# Finding the thickness of a film with (110) faces that gives ZnSe (zinc blende) a chosen minimum direct gap

For ZnSe (zinc blende) we are looking for the thickness of a film with (110) faces that gives a minimum direct gap of 1.78 eV, with a tolerance of 0.01 eV. The calculations use PBEsol in Quantum ESPRESSO. Keep in mind that runs are possible only at 6, 8, 10 and 12 Å, and at no other setting.

We begin at 8 Å, which gives 1.90 eV. That is too high, and from one run we can't tell which way to go. So we try 10 Å as well, which gives 1.78 eV. That is within the tolerance, and the search stops after two runs.